Sought among 12 crystals that contain gallium: a band gap of 0.865 eV, within 0.100 eV. Candidates are calculated one at a time with r2SCAN in VASP 6.6.1. Prior structure relaxation: PBE.

Known mean atomic mass of each candidate:

| candidate | structure | mean atomic mass (u) |
|---|---|---|
| Al3Ga2InN6 | Cm | 35 |
| BaGa4Au3 | P4/mmm | 126 |
| GaInO3 | R-3 | 47 |
| AlGaPN | Pmm2 | 35 |
| Al2GaSb3 | Imm2 | 81 |
| GaBiO3 | C2/m | 65 |
| Sc4Ga3BN8 | Pm | 32 |
| Al2GaB2N5 | R3m | 22 |
| LuAlGaInO6 | Cm | 48 |
| LaGaO3 | cubic perovskite | 51 |
| Ga2PCl | R-3m | 51 |
| AlGa3Se6 | Cm | 71 |

Previous results for crystals that contain gallium mostly pair a higher mean atomic mass with a smaller band gap, and candidates are chosen accordingly.

Al2GaB2N5 first. Its band gap comes out as 3.400 eV. The value is above the target, so the next candidate has a higher mean atomic mass. This is Al2GaSb3 (81 u), which gives 0.999 eV. The result is too high, which points to a higher mean atomic mass. The next candidate is therefore BaGa4Au3, with a mean atomic mass of 126 u, and it gives 0.000 eV. The results and the search rule point to a mean atomic mass between 81 u and 126 u. No untried candidate falls inside that range, so the search stops here. The closest was Al2GaSb3, at 0.999 eV.